Among 10 crystals of space group C2/c, which one has a formation energy close to -2.127 eV/atom? We accept anything within 0.100 eV/atom. Each run is a PBEsol calculation in VASP. The table below lists the mean nearest-neighbour distance for each candidate. These values come from earlier calculations.

<table>
<tr><th>candidate</th><th>mean nearest-neighbour distance (Å)</th></tr>
<tr><td>Al2Si2O7</td><td>1.651</td></tr>
<tr><td>AlInSe2</td><td>2.589</td></tr>
<tr><td>Li2ZrO3</td><td>2.077</td></tr>
<tr><td>Pb2TeSe5</td><td>2.713</td></tr>
<tr><td>NaNiTe2</td><td>2.660</td></tr>
<tr><td>SiGeO4</td><td>1.654</td></tr>
<tr><td>NaSi</td><td>2.657</td></tr>
<tr><td>GdNbSe4</td><td>2.577</td></tr>
<tr><td>CaNiCl5</td><td>2.306</td></tr>
<tr><td>GeSn3</td><td>2.854</td></tr>
</table>

Among crystals of space group C2/c, earlier results link the two properties. A larger mean nearest-neighbour distance mostly comes with a higher formation energy. That guides the next choice.

First up is GeSn3, which gives 0.048 eV/atom. That is too high. So we want a crystal whose mean nearest-neighbour distance is smaller. We take Li2ZrO3, with a mean nearest-neighbour distance of 2.077 Å. It gives -2.834 eV/atom. A linear estimate from the last two points says the mean nearest-neighbour distance should be about 2.268 Å. The closest remaining candidate is CaNiCl5, with 2.306 Å. Its result is -1.267 eV/atom. Here is where the search ends. The results so far, together with the rule we searched by, put the wanted crystal at a mean nearest-neighbour distance between 2.077 Å and 2.306 Å. None of the untried candidates falls in that window. The closest we got was Li2ZrO3, at -2.834 eV/atom. That took three runs in total.